The aim is to find the share of Ga replaced by Al at which the lattice parameter a of Ga5InAs6 (P3m1) reaches 4.0344 Å, to within 0.0005 Å. The lattice parameter a is calculated with PET-MAD-S 1.6+D3(BJ) in UPET. Calculations are available only at the following settings: 0, 20, 60, 80 and 100 %.

The search begins at 20 %, which gives 4.0273 Å. Too low so far. To find out which way to move, a second run is made at 0 %, and it yields 4.0244 Å.

A straight line through the last two runs reaches the target at about 69 %. The nearest available setting is 60 %, which gives 4.0304 Å. The last two runs, joined by a straight line, point to about 100 %. The nearest setting that can be used is 100 %, giving 4.0347 Å. This is within the tolerance, and the search ends after four runs.

All of the runs mentioned so far are collected below, in the sequence in which they were made.

```
share replaced (%)   a (Å)
20                  4.0273
0                   4.0244
60                  4.0304
100                 4.0347
```